Among 12 crystals that contain hafnium, a crystal with a band gap of 3.209 eV, to within 0.200 eV, was sought. Candidates were calculated one after another with PW91, using VASP 6.6.1. Structural relaxation had been carried out separately, with PBEsol, prior to these calculations. Values of the mean atomic mass, already known for every candidate, are given in the table below.

```
candidate      structure  mean atomic mass (u)
Hf6Ge7Pb2C          P3m1                 125.4
ZrHfO4            P2_1/m                  55.6
HfWO5               I4mm                  63.2
Sr2ZrHfO6         P4/mcc                  54.1
Hf4SiGeSn2O16      P-4m2                  54.5
Y2HfGeO7              Cm                  49.2
BaSrHf2O6           Amm2                  67.8
HfTi2Nb3C3N3          Cm                  52.6
Hf3TiN4             Cmmm                  79.9
ScHfCu2               Pm                  87.6
Hf2SiSnO8          I-4m2                  52.6
HfTi3Si4          Pmc2_1                  54.3
```

Earlier results for crystals that contain hafnium showed that those with a higher mean atomic mass mostly had a smaller band gap, and this guided the choice of candidates.

1. HfWO5 was calculated first, and its band gap was found to be 1.580 eV.
2. To raise the result, a candidate with a lower mean atomic mass was selected, namely Y2HfGeO7 (49.2 u). It gave 4.365 eV.
3. A straight line through the last two results put the target at a mean atomic mass of about 55.0 u. Of the candidates left, Hf4SiGeSn2O16 came nearest, at 54.5 u, and it gave 3.276 eV.

The value agreed with the target of 3.209 eV, so this crystal was taken as the one sought.